We look for the strain along [001] under uniaxial stress that brings the transverse strain of SnSe (rock salt) to −0.108 % (tolerance 0.010 %), calculating with LDA in SIESTA. Only a fixed set of settings can be run here: -1.5, -0.75, +0.75 and +1.5 %.

The search begins at −0.75 %, with a result of 0.059 %. The value so far is too high. Since a crystal that is stretched in one direction usually shrinks across it, the next setting to try is +1.5 %. It gives −0.109 %. That matches −0.108 % within the tolerance, so no more runs are needed. An interpolation between the runs suggests that −0.108 % is hit exactly at about +1.487 %.